Using MACE-MPA-0 in MACE, the defect formation energy is calculated for one candidate after another, in order to find which of 12 tin vacancies reaches 8.4 eV within 0.3 eV. Earlier calculations provide the outward shift of the neighbours for every candidate, as shown below.

```
candidate    crystal structure                                                                 defect  mean outward shift of neighbours (Å)
SiGe3Sn2                  P3m1                             Sn vacancy (site 1 of 4), cell of 35 atoms                                  -0.5
Zn2GeSnO6                   R3                                           Sn vacancy, cell of 39 atoms                                   0.1
BaSnO3        cubic perovskite                                           Sn vacancy, cell of 39 atoms                                   0.1
Si5GeSn2                  Cmm2                                           Sn vacancy, cell of 31 atoms                                  -0.5
Cu3Sn                 P6_3/mmc                                           Sn vacancy, cell of 23 atoms                                  -0.1
Ge2Sn4Te5Se               P3m1                             Sn vacancy (site 4 of 4), cell of 35 atoms                                   0.0
HfSnO4                    Cmmm  Sn vacancy, +1.6% biaxial strain in the (100) plane, cell of 23 atoms                                   0.2
Cd2Sn2Sb3P                  C2                                           Sn vacancy, cell of 31 atoms                                  -0.7
TiPtSn            half-Heusler                                           Sn vacancy, cell of 23 atoms                                   0.0
CaSn2Pb                   P2/m                             Sn vacancy (site 1 of 4), cell of 23 atoms                                   0.0
Si5Sn3                    Amm2                   Sn vacancy (next to 3 Si and 1 Sn), cell of 31 atoms                                  -0.6
Ca3SnO                   Pm-3m                                           Sn vacancy, cell of 34 atoms                                   0.0
```

Since earlier results for tin vacancies show that a larger outward shift of the neighbours mostly accompanies a higher defect formation energy, this relation serves as a guide in choosing among the candidates. The first crystal calculated is the Sn vacancy in SiGe3Sn2, with a result of 1.8 eV. As the value falls short of the target, the next candidate should have a larger outward shift of the neighbours. This is the Sn vacancy in Zn2GeSnO6, at 0.1 Å, which gives 8.3 eV. This crystal is therefore the one sought, and the search ends.